## Looking through crystals of space group R-3m that contain ruthenium for the right formation energy

In this example we search 10 crystals of space group R-3m that contain ruthenium for one with a formation energy of 0.2072 eV/atom, within 0.0200 eV/atom. Each candidate's formation energy is calculated in turn with PBE in SIESTA. Before we begin, it helps to look at the volume per atom of each candidate, known from earlier calculations.

```
candidate  volume per atom (Å³)
Ni3RuSi8                  13.94
CoRu                      12.45
AlCu2Ru                   12.94
TaRu3                     14.88
IrRuSi4                   15.51
RhRu                      13.95
PdRuSi4                   15.96
NiRuSi4                   14.49
FeRuSi4                   14.20
NiRu                      12.59
```

A helpful pattern from earlier results on crystals of space group R-3m that contain ruthenium is that a larger volume per atom usually comes with a lower formation energy. We follow it when choosing.

The search starts with NiRuSi4, for which we obtain -0.2967 eV/atom. The result is below the target, so the next candidate should have a smaller volume per atom. We choose CoRu, with 12.45 Å³, and get 0.2071 eV/atom. This lies within the tolerance, so we have found our crystal after two runs.